Calculations with PBEsol in VASP 6.6.1 show at which share of Zn replaced by Mg the density of ZnCdTe2 (P-4m2) comes to 5.3 g/cm³, within 0.1 g/cm³. The available settings are 0, 25, 50, 75 and 100 %. No others can be used.

First, a run at 25 %. It gives 5.5 g/cm³. The value is too high. A single run gives no direction, so we try 0 %. The result is 5.8 g/cm³.

The last two runs suggest, on a straight line, about 42 %. So the next run is at 50 %, the nearest setting. It gives 5.3 g/cm³. This matches the target within the tolerance, so the search ends after three runs.